## Search among crystals that contain lead for a given minimum direct gap

I am looking for a crystal among 12 crystals that contain lead whose minimum direct gap is 0.6 eV, give or take 0.1 eV. Each candidate is calculated separately with r2SCAN in the unnamed code.

The candidates and their formation energies, taken from earlier calculations, are listed below.

| candidate | structure | formation energy (eV/atom) |
|---|---|---|
| SrTi2PbO6 | P4mm | −2.9923 |
| ZnSn2Pb3Te6 | C2/m | −0.3544 |
| Sr2ZrPbO6 | Fm-3m | −2.6948 |
| Cd2PbSe2S | P-3m1 | −0.6734 |
| Ti3SnPb2O9 | P-3m1 | −2.4635 |
| ZnPbF4 | Cmc2_1 | −2.5760 |
| ZnPbTeSe | R3m | −0.4857 |
| Ba4PbO5 | I4/m | −2.4314 |
| Li2PbSb2O7 | I4/mmm | −1.6652 |
| Cd4PbSe5 | C2/m | −0.6673 |
| ScTaPb2O6 | Fm-3m | −2.5789 |
| Cd4PbS5 | C2/m | −0.7298 |

Earlier results for crystals that contain lead show that those with a higher formation energy mostly have a smaller minimum direct gap. This relation guides the choice among the candidates.

I began with Sr2ZrPbO6. Its minimum direct gap comes out as 3.3 eV.

The value lies above the target, which points to a higher formation energy. The next candidate is Cd4PbSe5, with −0.6673 eV/atom, and it yields 1.3 eV.

That is too high, so the next candidate should have a higher formation energy. I chose ZnSn2Pb3Te6, whose formation energy is −0.3544 eV/atom. It gives 0.6 eV.

This is the crystal I was looking for, so the search ends here.